Using the unnamed code with PBEsol, we calculate the elastic constant C44 of 9 crystals that contain bismuth, one at a time, looking for a value of 9 GPa within 2 GPa.

From previous calculations we already know the formation energy of each candidate. These values are collected in the following table.

```
candidate              formation energy (eV/atom)
ScBiO4 (I-4)                               -1.648
Ba2FeBiO6 (Fm-3m)                          -1.964
Ca4Bi2O (I4/mmm)                           -1.574
NaBiO3 (R-3c)                              -1.147
Li3BiSe3 (R3c)                             -0.881
LaNiBi (half-Heusler)                      -0.704
LiIn2BiSe2 (I-4m2)                         -0.481
Pb4Bi2O (I4/mmm)                           -0.232
NaZr2BiO6 (R3)                             -2.654
```

In earlier results for crystals that contain bismuth, crystals with a higher formation energy have usually had a lower elastic constant C44. The search makes use of this trend.

1. For NaZr2BiO6, the first candidate, the calculated elastic constant C44 is 61 GPa.
2. Too high. A higher formation energy should help, so LaNiBi is next, with a formation energy of -0.704 eV/atom. It gives 28 GPa.
3. Since the value is too high, we try Pb4Bi2O, whose formation energy is higher at -0.232 eV/atom. The result is 4 GPa.
4. A straight line through the last two results puts the target at a formation energy of about -0.330 eV/atom. Of the remaining candidates, LiIn2BiSe2 comes nearest (-0.481 eV/atom), and it gives 18 GPa.

Over four runs, no crystal matched. Taking the results and the search rule together, the formation energy of the crystal sought ought to lie between -0.481 eV/atom and -0.232 eV/atom. No candidate left untried has a value in that range, so the search ends here. The best result was 4 GPa, for Pb4Bi2O.